Which pressure gives Sr2ZnPdSi6 (Cm) the mean nearest-neighbour distance I want

The question here is which pressure gives Sr2ZnPdSi6 (Cm) a mean nearest-neighbour distance of 2.5682 Å, within 0.0070 Å. I calculated it with revPBE in SIESTA 5.4.2. I have 0, 5, 10, 15 and 20 GPa to choose from when setting up runs, and nothing in between.

The first run, at 0 GPa, gives 2.6532 Å. The result so far is too high. Since pressure usually brings the atoms closer together, I moved to 10 GPa, which gives 2.5692 Å. That is within the tolerance, so the search ends here.